# Band gap of WMoO6 (single layer) as a function of biaxial strain in its plane

The biaxial strain in its plane is varied until the band gap of WMoO6 (single layer) equals 2.24 eV to within 0.03 eV. Each run is a calculation with HSE06 in VASP 6.6.1. The atomic positions and cell parameters were fixed at the result of a preceding relaxation with r2SCAN. Runs can be carried out at -2, -1, 0, +1 and +2 % only.

At 0 %, the starting point, the calculation returns 2.50 eV. The value exceeds the target, but one run alone does not indicate the direction of change. A second calculation at -1 % gives 2.35 eV. Fitting a straight line to the two most recent runs gives an estimate of about -1.7 %. The nearest setting that can be used is -2 %, where the result is 2.18 eV. No available setting reproduces 2.24 eV within the tolerance. The neighbouring settings -2 % and -1 % bracket the target, and the better of them, -2 %, gives 2.18 eV. A straight line through both results reaches the target at approximately -1.6 %.